Among 12 crystals that contain tellurium, we look for one with a mean nearest-neighbour distance of 2.48 Å, within 0.01 Å, calculating each candidate separately with LDA in SIESTA 5.4.2.

Each candidate is listed here with its mean atomic mass, which needs no new calculation.

| candidate | mean atomic mass (u) |
|---|---|
| Zn2TeSe (R3m) | 84.33 |
| Ga4TeSe3 (P6_3mc) | 80.43 |
| TeSe2 (C2/m) | 95.18 |
| TiTaTe4 (P-3m1) | 123.20 |
| GaInGeTe4 (I-4m2) | 109.65 |
| CuPbTeS (R3m) | 107.60 |
| Al2Cu2TeS3 (C2) | 50.60 |
| GaCuTeSe (I4mm) | 84.96 |
| Zn5Te4Se (R3m) | 91.63 |
| W2Te3Se (C2/m) | 138.24 |
| In4TeSe2S (P3m1) | 97.11 |
| Mg4Te2SeS (P3m1) | 57.93 |

The choice here is guided by earlier results for crystals that contain tellurium: a higher mean atomic mass mostly comes with a larger mean nearest-neighbour distance.

1. The first candidate is TiTaTe4, and its mean nearest-neighbour distance comes out as 2.75 Å.
2. To bring the value down, the search moves to a lower mean atomic mass. With 84.33 u, Zn2TeSe is chosen, and it gives 2.48 Å.

This crystal meets the target within the tolerance, which ends the search after two runs.